**Locating the thickness of a film with (100) faces that yields a desired band gap for MgZnO2 (Pmn2_1)**

At which thickness of a film with (100) faces does the band gap of MgZnO2 (Pmn2_1) reach 2.086 eV, within 0.006 eV? We answer this with PBE calculations in GPAW. Runs can be carried out only at 5, 6.6, 8.3 and 9.9 Å, with no intermediate settings.

A first calculation at 6.6 Å returns 2.205 eV. With the result above the target and only one point available, a run at 8.3 Å tests the direction. It returns 2.134 eV. The change was in the right direction but too small. Moving further, to 9.9 Å, yields 2.090 eV. This lies within the tolerance, and the search ends after three runs.

The table below summarizes every run in chronological order.

```
thickness (Å),band gap (eV)
6.6,2.205
8.3,2.134
9.9,2.090
```